At what shear strain between [001] and [100] does VBiN2F2 (Cmmm) have a mean nearest-neighbour distance of 1.9988 Å, within 0.0004 Å? PBE runs in GPAW are used to find out. At 0, +2.25, +4.5 and +6.75 % a run is possible, and at no other setting.

Run one: +6.75 %, giving 1.9930 Å.

Run one took an extreme setting and fell short. Settings on one side are all that is left. Trying +4.5 % gives 1.9956 Å.

By a linear estimate, the target lies near +1.7 %. The next run uses the nearest setting, +2.25 %, and returns 1.9986 Å.

Here the search ends, since the result is within the tolerance.